Using MACE-MPA-0 in MACE, we searched for the pressure giving a volume per atom of 10.89 Å³ for ZrHfNbVO8 (I-4), to within 0.02 Å³. The search was limited to the settings for which runs were possible, namely 0, 1.5, 3, 4.5 and 6 GPa.

Starting at 0 GPa, we obtained 11.20 Å³. So far the value had been too high. As pressure lowers the volume per atom, the search continued at 3 GPa, where the result was 10.98 Å³. A linear estimate from the last two runs put the target near 4.2 GPa, so we ran at 4.5 GPa, the closest setting available. It gave 10.88 Å³. That result lay close enough to the target of 10.89 Å³, so no further runs were made.

The following table records each run in the sequence in which it was performed.

| pressure (GPa) | volume per atom (Å³) |
|---|---|
| 0 | 11.20 |
| 3 | 10.98 |
| 4.5 | 10.88 |